Goal: find among 12 films with (11-20) faces one with a surface energy of 1.056 J/m² within 0.090 J/m². Candidates are calculated one after another using LDA in VASP.

Table of mean nearest-neighbour distances, one per candidate, from earlier calculations:

```
candidate,crystal structure,film,mean nearest-neighbour distance (Å)
VTl2CS(11-20),P-6m2,5.1 Å,2.31
WN(11-20),WC type,4.3 Å,2.08
Hg2AsI(11-20),R3m,4.5 Å,2.58
MoP(11-20),WC type,9.6 Å,2.40
NaNbO3(11-20),R3c,10.8 Å,1.95
GeSn2C(11-20),R3m,3.9 Å,2.20
ZnSiN2(11-20),R3m,9.1 Å,1.75
GaInAsP(11-20),R3m,8.1 Å,2.41
AlIn4As2P3(11-20),R3m,6.2 Å,2.48
RbLiO(11-20),P6_3/mmc,5.1 Å,2.09
CdHgTeS(11-20),P3m1,4.3 Å,2.50
LaNdO3(11-20),P3m1,3.8 Å,2.18
```

Among films with (11-20) faces, a larger mean nearest-neighbour distance mostly goes with a lower surface energy. This is known from earlier results. The search uses it to pick candidates.

First: GaInAsP(11-20). Result: 0.647 J/m².

The result is below the target. VTl2CS(11-20) has a smaller mean nearest-neighbour distance (2.31 Å) and is tried next. It gives 0.766 J/m².

Linear estimate: mean nearest-neighbour distance about 2.07 Å. Closest left: WN(11-20), at 2.08 Å. Value: 2.441 J/m².

By a straight line through the last two points, the target lies at a mean nearest-neighbour distance of about 2.27 Å. The next pick is GeSn2C(11-20) (2.20 Å), which gives 0.642 J/m².

Drawing a straight line through the last two results gives a mean nearest-neighbour distance of about 2.17 Å. LaNdO3(11-20), at 2.18 Å, is the nearest candidate left. Its result is 1.088 J/m².

This is the crystal the search was for. The search ends.